## Dependence of the electron affinity of MgZn3S4 (Pmn2_1) on thickness of a film with (100) faces

For MgZn3S4 (Pmn2_1), the thickness of a film with (100) faces is sought that gives an electron affinity of 3.18 eV to within 0.01 eV. Each setting is evaluated with PBEsol in Quantum ESPRESSO. Because the runs were restricted to 3.8, 5.7, 7.7 and 9.6 Å, intermediate settings are not considered here.

A first calculation is made at 5.7 Å and gives 3.30 eV.

With the result above the target and no direction yet known, a second run at 3.8 Å is needed. It gives 3.18 eV.

That value is acceptable, and the search is complete.